Which of 14 crystals that contain lead has a mean nearest-neighbour distance of 2.2732 Å, within 0.0300 Å? Candidates are calculated one at a time with LDA in VASP 6.6.1.

Known values of mean atomic mass for each candidate are given in the table.

\begin{tabular}{lrr}
\hline
candidate & structure & mean atomic mass (u) \\
\hline
ScNbPb2O6 & P4/mmm & 64.83 \\
SnPbSeS & P4/mmm & 109.24 \\
PbSnS2 & P4/mmm & 97.51 \\
HgPbSe2 & P3m1 & 141.43 \\
La2HfPbO6 & P2\_1/c & 75.95 \\
CaCdPb & P-62m & 119.90 \\
BaPbO3 & Imma & 78.51 \\
SrTiNbPbO6 & I-4 & 53.16 \\
NbInPb2O6 & Amm2 & 71.81 \\
Pb5Te2S3 & I4/mmm & 138.74 \\
GePbSe3 & Cm & 103.35 \\
LiLaTi4Pb2O12 & I4/mmm & 47.19 \\
LaAlPb & I4\_1md & 124.36 \\
CaPbH4 & P-6m2 & 41.88 \\
\hline
\end{tabular}

Among crystals that contain lead, a higher mean atomic mass has mostly gone together with a larger mean nearest-neighbour distance in earlier results, and the choice was made accordingly.

The first calculation is for GePbSe3 and gives 2.5489 Å. Too high a value calls for a lower mean atomic mass. The next candidate, La2HfPbO6 with 75.95 u, gives 2.1543 Å. From the last two results, a linear estimate gives roughly 84.21 u for the mean atomic mass. The candidate left that comes nearest is BaPbO3 (78.51 u). It gives 2.2584 Å. Since the result agrees with 2.2732 Å, this crystal is the one that was looked for.